## Finding the biaxial strain in the (001) plane that gives C (diamond) a target basal-plane lattice thermal conductivity at 300 K

For C (diamond), the biaxial strain in the (001) plane is varied until the basal-plane lattice thermal conductivity at 300 K reaches 2769 W/(m K) within 40 W/(m K). Each run is a PBEsol calculation in VASP 6.6.1. Results are available for -2, -1, +1 and +2 %, and nowhere in between.

A first calculation at +2 % yields 1983 W/(m K). A first run at the edge of the range gave a value that was too low. Because settings remain on one side only, -1 % is tried next. It gives 2550 W/(m K).

A linear estimate from the previous two runs gives about -2.2 %. Next comes -2 %, the nearest available setting, with 2742 W/(m K). With the target of 2769 W/(m K) met within the tolerance, the search ends.